For HfSiC2 (P6_3mc), the question is what pressure gives a lattice parameter a of 3.3286 Å, within 0.0030 Å. Runs at different settings were calculated in SIESTA with WC. Calculations can only be carried out at the following settings: 0, 2.5, 5, 7.5 and 10 GPa.

The search starts at 0 GPa, where the result is 3.3599 Å.

The current result is too high. From physics it is known that pressure usually shortens the lattice parameters. Following this, the next run used 5 GPa and gave 3.3290 Å. Since this lies within the tolerance, no further runs are needed.